The target is a linear thermal expansion coefficient at 300 K of 19.67 ×10⁻⁶/K, within 0.80 ×10⁻⁶/K, among 14 crystals of the Cu3Au type. The linear thermal expansion coefficient at 300 K is obtained for one candidate at a time from PBEsol calculations in Quantum ESPRESSO. The table below gives, for each candidate, the bulk modulus from earlier calculations.

```
candidate  bulk modulus (GPa)
Al3Cu                   101.9
Pt3Ir                   314.8
Pd3Pb                   161.5
Al3In                    65.1
NbIr3                   347.1
InAg3                   104.6
SrCa3                    16.0
LaTl3                    55.3
La3Y                     32.2
Li3Ag                    27.4
ZrPt3                   253.1
YSn3                     66.1
InAu3                   142.8
YPd3                    147.1
```

Earlier results for crystals of the Cu3Au type show that those with a higher bulk modulus mostly have a smaller linear thermal expansion coefficient at 300 K. This guides the choice of candidates.

1. The first candidate is YSn3, whose linear thermal expansion coefficient at 300 K comes out as 18.51 ×10⁻⁶/K.
2. The result lies below the target. Moving to a lower bulk modulus, the next candidate is LaTl3, at 55.3 GPa, and it gives 18.94 ×10⁻⁶/K.

The search is complete, since this crystal meets the target, 19.67 ×10⁻⁶/K.